**Crystals that contain selenium with a given mean nearest-neighbour distance**

The search seeks, among 9 crystals that contain selenium, one with a mean nearest-neighbour distance of 3.004 Å to within 0.020 Å, calculating each candidate in turn with PET-OMat-S in UPET 0.3.1.

The candidates, with their known mean atomic mass:

\begin{tabular}{lr}
\hline
candidate & mean atomic mass (u) \\
\hline
Mg2HgSeS2 (P3m1) & 65 \\
ZnHg2SeS2 (Imm2) & 102 \\
Co2NiSe4 (spinel) & 70 \\
Cd3HgSe4 (P-43m) & 107 \\
La2SeS (P4/mmm) & 97 \\
Cu2SeC2SN2 (Pm) & 36 \\
Cd2Hg2Te2SeS (Pmm2) & 124 \\
Cu2Se (Pn-3m) & 69 \\
MgNb2Se6 (P4\_2/mnm) & 76 \\
\hline
\end{tabular}

The choice is guided by earlier results for crystals that contain selenium, in which the mean nearest-neighbour distance is mostly larger where the mean atomic mass is higher.

Starting with Mg2HgSeS2, the result is 2.518 Å.

To raise the result, La2SeS, with a higher mean atomic mass of 97 u, is calculated next: 2.997 Å.

The search ends with La2SeS, whose value of 2.997 Å meets the target.